## Screening crystals of space group I-4m2 by Debye temperature

Goal: a Debye temperature of 373.2 K, within 20.0 K, among 14 crystals of space group I-4m2. The Debye temperature comes from LDA calculations in the unnamed code, one candidate at a time.

The volume per atom of each candidate is known from earlier calculations and is listed below.

| candidate | volume per atom (Å³) |
|---|---|
| ThHfSi2O8 | 11.8 |
| YNbSiGeO8 | 11.1 |
| YNbSiGeS8 | 21.0 |
| CaCoNiSi2 | 14.2 |
| NbAlSiGeO8 | 9.9 |
| ScNbSiGeO8 | 10.5 |
| Si2Sn3C | 22.4 |
| LaNbSiGeO8 | 11.9 |
| LuNbSiGeO8 | 10.9 |
| Si2Pb3C | 25.0 |
| LaNbGe2O8 | 12.3 |
| LaNbSi2O8 | 11.5 |
| Si2Ge3C | 17.5 |
| CaCoNiSn2 | 18.9 |

For crystals of space group I-4m2, earlier results suggest that a larger volume per atom mostly goes with a lower Debye temperature, and the choice of candidates follows this. Starting with Si2Ge3C, the Debye temperature is 488.7 K. Since the value is too high, a larger volume per atom is needed. YNbSiGeS8 has 21.0 Å³ and gives 383.0 K. So this is the crystal that fits the target of 373.2 K. The search ends after two runs.